**Density of ZrP2S6 (Fdd2) as a function of biaxial strain in the (100) plane**

PET-MAD-S 1.6 calculations in UPET 0.3.1 locate the biaxial strain in the (100) plane that gives ZrP2S6 (Fdd2) a density of 2.290 g/cm³, within 0.005 g/cm³. The setup permits calculations at -2.4, -1.2, 0, +1.2 and +2.4 % and at no other settings.

The first run, at 0 %, gives 2.278 g/cm³.

The current result is too low, and stretching a crystal usually lowers its density. The search therefore tries −2.4 % next and obtains 2.333 g/cm³.

The results at −2.4 % and 0 % fall on either side of the target, so we run −1.2 % in between and obtain 2.305 g/cm³.

No setting meets the tolerance. The target of 2.290 g/cm³ lies between the results for the neighbouring settings −1.2 % and 0 %, but neither result comes close enough. The nearer one is 0 %, with 2.278 g/cm³, and a straight line between the two results reaches the target at about −0.5 %.